## Tuning the minimum direct gap of Cu2O (Pn-3m) by thickness of a film with (111) faces

For Cu2O (Pn-3m), we look for the thickness of a film with (111) faces that gives a minimum direct gap of 1.770 eV within 0.010 eV. The minimum direct gap is calculated with HSE03, using VASP 6.6.1. The structures used here are not relaxed with the same method. They were relaxed earlier with PBE. The available settings are 5, 7.5, 10 and 12.4 Å. Values between them cannot be run.

Starting at 7.5 Å, the calculation gives 1.662 eV. This is too low. One run does not show which direction to go, so a second run is made at 10 Å. It gives 1.583 eV. Since the result moved the wrong way, we change direction and run at 5 Å. The result is 1.764 eV. No further runs are needed, because this value is within the tolerance. In total, the search took three runs.